The target was a lattice parameter a of 5.7826 Å for NaF (rock salt), with a tolerance of 0.0700 Å, and the setting to find was the share of F replaced by Br. All runs used PBE in GPAW. Only the settings 0, 25, 50, 75 and 100 % were available for runs, so I could not check anything in between.

At 25 %, the first result was 5.2111 Å.

The result fell short of the target, and I did not yet know which way to go, so I ran 50 % next to find out. It gave 5.5612 Å.

From a linear estimate based on the last two runs, the target lay at about 66 %. I used 75 %, the nearest setting available, and got 5.8249 Å.

That matched the target of 5.7826 Å within the tolerance, so I stopped.